We want a crystal with an ionisation energy of 5.62 eV, within 0.03 eV, from a list of 9 sheets that contain selenium. Method: MS2, program: VASP 6.6.1, one candidate per run. The crystal structures were relaxed beforehand with PBE+D3(BJ).

From earlier calculations we already know the band gap for every candidate. Here they are:

| candidate | form | band gap (eV) |
|---|---|---|
| ZrHfSe4 | 2 layers | 0.509 |
| MoSeS | 2 layers | 1.034 |
| GeSn2Se6 | 3 layers | 0.612 |
| SnSe2 | 4 layers | 0.850 |
| ZrSe2 | 4 layers | 0.426 |
| BiSbTe2Se | single layer | 0.793 |
| MoSe2 | 3 layers | 1.044 |
| ZnPbSe2 | 4 layers | 0.899 |
| WMoSe2S2 | single layer | 1.606 |

In earlier results for sheets that contain selenium, those with a larger band gap mostly showed a lower ionisation energy. So we lean on the band gap when choosing. First candidate: SnSe2, with an ionisation energy of 6.06 eV. The last result is above the target, so the search moves to a larger band gap. MoSe2, with 1.044 eV, gives 5.16 eV. Linear estimate: a band gap of about 0.945 eV. The nearest remaining candidate is ZnPbSe2 at 0.899 eV, which gives 5.63 eV. That matches 5.62 eV within the tolerance, so this is our crystal.